### Finding a specified bulk modulus among crystals with the rock-salt structure

Which of 10 crystals with the rock-salt structure has a bulk modulus of 156.35 GPa, within 10.00 GPa? We answer this by calculating one candidate at a time with PBE in the unnamed code.

Previous calculations provide the mean nearest-neighbour distance of all candidates, and we summarise them in the table that follows.

```
candidate  mean nearest-neighbour distance (Å)
TlBr                                     3.387
YP                                       2.835
InTe                                     3.144
NaCl                                     2.848
NbN                                      2.211
VN                                       2.058
TaN                                      2.208
TlCl                                     3.266
ScC                                      2.341
CsF                                      3.059
```

Earlier results for crystals with the rock-salt structure show that those with a larger mean nearest-neighbour distance mostly have a lower bulk modulus. This guides the choice of the next candidate.

For NaCl, the first candidate, the bulk modulus is 23.66 GPa.

The value falls short of the target. A candidate with a smaller mean nearest-neighbour distance is ScC (2.341 Å), and its result is 153.14 GPa.

This value matches the target of 156.35 GPa, so the crystal is the one sought, and we stop here.